**The volume per atom of SiC (R3m) as a function of the biaxial strain in the (11-20) plane**

We seek the biaxial strain in the (11-20) plane at which SiC (R3m) has a volume per atom of 10.478 Å³. A deviation of 0.010 Å³ is accepted. The volume per atom is calculated with LDA, using VASP 6.6.1. The choice of setting is limited. A run can be made at 0, +0.5, +1 and +1.5 % only.

The first setting is +0.5 %. It gives 10.301 Å³. The current value is too low. We recall that stretching a crystal usually gives it more volume. This points to +1.5 % as the next setting, and the calculation gives 10.475 Å³. This lies within the tolerance of the target, so the search ends.